Among 12 crystals of 5 elements, we look for one with a formation energy of −2.38 eV/atom within 0.09 eV/atom, calculating the formation energy with PBEsol in GPAW 26.7.0 for one candidate at a time.

The table below lists the known mean atomic mass of every candidate.

| candidate | structure | mean atomic mass (u) |
|---|---|---|
| Al2GaInSbAs3 | Cm | 73.13 |
| TaNb2Co3SiGe2 | Amm2 | 79.66 |
| Ba3SrTaNbO9 | P3m1 | 61.16 |
| Y2GaRe4GeC2 | Amm2 | 108.90 |
| Hf4ZnAl4Ga2Ag | P-1 | 94.55 |
| Mg3Zn6Cd3Se8S4 | Cm | 65.10 |
| LaScFeBiO6 | R3 | 54.47 |
| AlGaIn4Sb2As4 | C2 | 91.60 |
| SnPb3TeSe2S | Pmm2 | 132.24 |
| ZrHfTi2Si2Ge2 | Pm | 70.86 |
| Na2BH4ClO4 | P4/nmm | 13.36 |
| AlGaIn2Sb2As2 | Pc | 89.96 |

Earlier results establish a rule that holds for crystals of 5 elements: the mean atomic mass and the formation energy mostly rise together. This rule steers the search.

For the first candidate, TaNb2Co3SiGe2, the calculation yields −0.54 eV/atom.

Since the result is too high, the next candidate has a lower mean atomic mass. We choose LaScFeBiO6 (54.47 u) and obtain −2.39 eV/atom.

This crystal meets the target of −2.38 eV/atom, and the search stops.